**Crystals of space group R3: search for a crystal with the required mean nearest-neighbour distance**

The task was to find which of 12 crystals of space group R3 has a mean nearest-neighbour distance of 2.28 Å, within 0.02 Å. The mean nearest-neighbour distance was calculated for one candidate at a time with PET-OMat-S in UPET. The mean atomic mass was known for each candidate in advance:

| candidate | mean atomic mass (u) |
|---|---|
| BaHfTi2O6 | 50.75 |
| Si6Ge7Sn | 56.83 |
| LaFeBi2O6 | 70.87 |
| Li16TaNbP8O | 24.03 |
| Ti3Si3N8 | 24.28 |
| TiNiBi2Te6 | 129.01 |
| Zr3Sn3N8 | 52.99 |
| Ti2FeRuO6 | 34.86 |
| Zr3Hf3C2N2 | 86.12 |
| Ni4SiGe3 | 60.09 |
| Ta3MoO6 | 73.48 |
| Sc2TiInO6 | 34.86 |

Earlier results for crystals of space group R3 showed that those with a higher mean atomic mass mostly had a larger mean nearest-neighbour distance. This trend was used to choose the next candidate.

The first candidate was TiNiBi2Te6, with a mean nearest-neighbour distance of 2.79 Å. Since the value exceeded the target, LaFeBi2O6 was chosen for its lower mean atomic mass of 70.87 u. The result was 2.17 Å. A straight-line estimate through the two latest results pointed to a mean atomic mass near 81.19 u. Among the candidates left, Zr3Hf3C2N2 (86.12 u) was closest. Its result was 2.27 Å. The requirement was met, and no further crystals were examined.